At which strain along [0001] under uniaxial stress does ZnSiN2 (P3m1) reach a volume per atom of 10.925 Å³, within 0.010 Å³? Runs with PBE in GPAW 26.7.0 answer this. Only -1, 0, +1 and +2 % are open for calculation.

The first calculation, at 0 %, returns 10.787 Å³. As stretching a crystal usually gives it more volume, a value that is too low calls for a step toward +2 %. That run gives 10.928 Å³. This is within tolerance of the target, so the search ends. For exactly 10.925 Å³, interpolation gives about +1.96 %.